At which strain along [1-100] under uniaxial stress does the volume per atom of InGaZnO4 (R3m) come to 11.425 Å³, within 0.005 Å³? Calculations with LDA in SIESTA answer this. Runs are available only at the following settings: -1.5, -0.75, 0, +0.75 and +1.5 %.

The first run, at 0 %, gives 11.461 Å³. The value so far is too high. Since stretching a crystal usually gives it more volume, the next setting to try is -1.5 %, and it gives 11.412 Å³. A linear estimate from the last two runs points to about -1.10 %. The run is made at -0.75 %, the nearest available setting, and yields 11.437 Å³. Between -1.5 % and -0.75 % there is no available setting, and neither of them comes within the tolerance of the target. The target, 11.425 Å³, still lies between their two results. The closer of the pair is -0.75 %, at 11.437 Å³, and a straight-line estimate places the target at about -1.11 %.